The target is a volume per atom of 14.221 Å³ for Y2GeO5 (C2/c), to within 0.020 Å³. The setting varied is biaxial strain in the (001) plane, and each run uses PET-OMAD-S in UPET. The data cover the settings -0.8, 0, +0.8 and +1.6 % and no others.

Starting at 0 % yields 13.924 Å³. At this point the value is too low. From physics, stretching a crystal usually gives it more volume, so +1.6 % comes next, with a result of 14.232 Å³. The search is complete after two runs, since the result lies within the tolerance. Interpolation between the runs places an exact 14.221 Å³ at roughly +1.543 %.